Among 12 gold-doped crystals, which reaches a change in volume per atom of 0.735 % to within 0.100 %? Unnamed-code calculations with HSE06, one candidate at a time, will tell. Previous calculations provide the distance to the site's neighbours for each candidate, shown in the table.

```
candidate,crystal structure,defect,mean distance to neighbours (Å)
AlPt3,P4/mbm,"Au-doped, cell of 32 atoms",2.8408
TiO2,I4_1/amd,"Au-doped, cell of 30 atoms",2.0355
In,I4/mmm,"Au-doped, cell of 32 atoms",3.2515
Cu4Pd,C2/m,"Au-doped, cell of 30 atoms",2.6498
Mg2CdSeS2,Cmc2_1,"Au-doped, cell of 36 atoms",2.5692
CoPtO2,R-3m,"Au-doped, cell of 28 atoms",2.1103
Ni2Ge,P6_3/mmc,"Au-doped, cell of 36 atoms",2.6820
MoP,WC type,"Au-doped, cell of 36 atoms",2.5382
InCdAgSe3,Cm,"Au-doped, cell of 36 atoms",2.6639
BeSe,zinc blende,"Au-doped, cell of 54 atoms",2.4953
Ag2HgSiTe2Se2,C2,"Au-doped, cell of 32 atoms",2.6994
Ca3Ag3SbAs2,P-62m,"Au-doped, cell of 54 atoms",3.1843
```

Among gold-doped crystals, a larger distance to the site's neighbours has mostly gone with a smaller change in volume per atom in earlier results, and the search uses this.

Au-doped Mg2CdSeS2 comes first and gives 0.063 %.

The value falls short of the target, so the next candidate has a smaller distance to the site's neighbours. Au-doped BeSe, at 2.4953 Å, gives 1.736 %.

The linear estimate is a distance to the site's neighbours of about 2.5395 Å. Of the remaining candidates, Au-doped MoP comes closest with 2.5382 Å, and it gives 1.306 %.

Outcome after three runs: no hit. The expected range for the distance to the site's neighbours is 2.5382 Å to 2.5692 Å, and no candidate left untried lies in it. The value for Au-doped MoP came closest, at 1.306 %.